# Volume per atom of MgAl3 (Cmmm) as a function of biaxial strain in the (001) plane

Calculations with PBEsol in VASP 6.6.1 are used to find the biaxial strain in the (001) plane at which the volume per atom of MgAl3 (Cmmm) comes to 17.95 Å³, allowing a deviation of 0.05 Å³. Only the settings -3, -1.5, 0, +1.5 and +3 % are accessible to calculation.

At 0 %, the starting point, the result is 17.52 Å³.

The next run uses +3 % and gives 17.96 Å³. This setting was chosen because the value so far was too low, and stretching a crystal usually gives it more volume. With 17.96 Å³ at +3 %, the target is met after two runs.